The task is to locate the strain along [11-20] under uniaxial stress at which CdHgS2 (P3m1) reaches a transverse strain of 0.3 %, with a tolerance of 0.1 %. Calculations were done with Stillinger-Weber in LAMMPS 22 Jul 2025. Runs are available only at -2, -1, +1 and +2 %.

The first run, at +2 %, gives -0.5 %. So far the value is too low, and a crystal that is stretched in one direction usually shrinks across it. On that basis +1 % is next. Outcome: -0.3 %.

A straight line through the last two runs reaches the target at about -2.0 %. The nearest available setting is -2 %, which gives 0.6 %. The next setting comes from a straight line through the last two runs, which hits the target at roughly -1.0 %. Nearest available is -1 %, with 0.3 %. This lies within tolerance of the target of 0.3 %, and the search ends after four runs.